Task: find the biaxial strain in the (001) plane at which AlRu (CsCl type) has a Fermi velocity of 5.53 ×10⁵ m/s ± 0.02 ×10⁵ m/s, using PBE in CP2K. Calculations are limited to the settings -3, -1.5, 0, +1.5 and +3 %.

At -3 %, the first result is 5.71 ×10⁵ m/s. The first run used an end setting of the range and its result was too high, so only settings on one side remain. The next is -1.5 %, which gives 5.62 ×10⁵ m/s. From a straight line through the last two points, the target lies at about 0.0 %. At 0 %, the nearest available setting, the run gives 5.53 ×10⁵ m/s. The result is close enough to 5.53 ×10⁵ m/s, and the search ends here.